Question: which of 11 tungsten-doped crystals that contain nitrogen has a substitution energy of 3.03 eV, within 0.10 eV? Method: PET-OMat-S in UPET 0.3.1, one candidate per run. Earlier calculations give the distance to the site's neighbours of each candidate. They are listed below.

```
candidate  crystal structure                                                               defect  mean distance to neighbours (Å)
TaNb2N3                P-6m2                                            W-doped, cell of 24 atoms                             2.21
TiSiN2                  R-3m                                            W-doped, cell of 28 atoms                             2.24
TiCrN2                  R-3m                                            W-doped, cell of 28 atoms                             2.15
Ti2CrN3                P-3m1                                            W-doped, cell of 24 atoms                             2.13
Ti3MoCN3                Amm2                                            W-doped, cell of 32 atoms                             2.16
NbMoN2                  Pmm2                                            W-doped, cell of 32 atoms                             2.19
TiNb2MoN4              P-3m1                                            W-doped, cell of 32 atoms                             2.15
MoN                 P6_3/mmc  W-doped, −0.8% biaxial strain in the (0001) plane, cell of 32 atoms                             2.13
Zr2Hf2CN3               R-3m                                            W-doped, cell of 32 atoms                             2.28
HfTi3CN                 Amm2                                            W-doped, cell of 24 atoms                             2.14
Zr3HfC3N                 R3m                                            W-doped, cell of 32 atoms                             2.26
```

Earlier data on tungsten-doped crystals that contain nitrogen link the distance to the site's neighbours to the substitution energy. A larger distance to the site's neighbours there mostly means a higher substitution energy. This directs the search.

The first candidate is W-doped MoN. Its substitution energy comes out at 0.17 eV. The value falls short. Moving to a larger distance to the site's neighbours, the next candidate is W-doped Zr3HfC3N (2.26 Å). It gives 3.01 eV. The crystal meets the target. No further candidates are needed.